Which biaxial strain in the (001) plane gives CaHf2O5 (Cmcm) a strain normal to the plane of 1.33 %, within 0.10 %? Calculations with r2SCAN in VASP will tell us. The runs available to us cover -1.5, -0.75, +0.75 and +1.5 %, and nothing in between.

At −0.75 %, the first calculation comes out at 0.64 %. We are too low at this point. The physics helps here: a crystal that is stretched in a plane usually gets thinner across it. So we move to −1.5 %, and that gives 1.30 %. So we are within the tolerance of the target and can stop here.